We asked at which biaxial strain in the (001) plane the band gap of InHF2 (P4/mmm) reaches 1.271 eV, to within 0.008 eV, and answered this with PBE calculations in FLEUR. The geometries entering these calculations come from a prior relaxation with PBEsol. The setting can take only the values -2.4, -1.6, -0.8 and 0 %, and no other values were available for the calculations.

We started at 0 %, which gives 1.115 eV. Because the first run was made at an extreme setting and its value came out too low, the search can move in one direction only. With -0.8 %, the result is 1.167 eV. A straight line through the last two runs reaches the target at about -2.40 %. The nearest available setting is -2.4 %, which gives 1.276 eV. This is within the tolerance of the target, and the search ends here.